## The pressure at which TiCo2IrSi4 (Pm) reaches a given volume per atom

At what pressure does the volume per atom of TiCo2IrSi4 (Pm) come to 11.69 Å³, within 0.04 Å³? This is answered by calculations with PBEsol, carried out in VASP. The settings covered by the runs are 0, 4, 8, 12 and 16 GPa. No other settings can be checked with this data.

At 8 GPa, the first calculation gives 11.86 Å³. The current value is too high, and pressure lowers the volume per atom. The search therefore moves to 16 GPa, which gives 11.49 Å³.

Drawing a straight line through the last two results puts the target near 11.7 GPa. The closest setting that can be used is 12 GPa, and it gives 11.67 Å³. Since this falls within the tolerance, the search is complete.